## Choice of biaxial strain in its plane for a set minimum direct gap of In2SeS (single layer)

The question is at which biaxial strain in its plane the minimum direct gap of In2SeS (single layer) reaches 1.55 eV, within 0.03 eV. Calculations with PBE in CP2K answer it. Runs are available only at the following settings: -1.2, 0, +1.2 and +2.4 %.

The first run, at -1.2 %, gives 1.74 eV.

The first setting tried was the outermost one available. The value it produced was too high. Only one direction is left open. The next run uses +1.2 % and returns 1.36 eV.

Drawing a straight line through the last two results gives about 0.0 %. The closest setting available is 0 %. It yields 1.54 eV.

This value counts as a match for the target of 1.55 eV. The search ends here.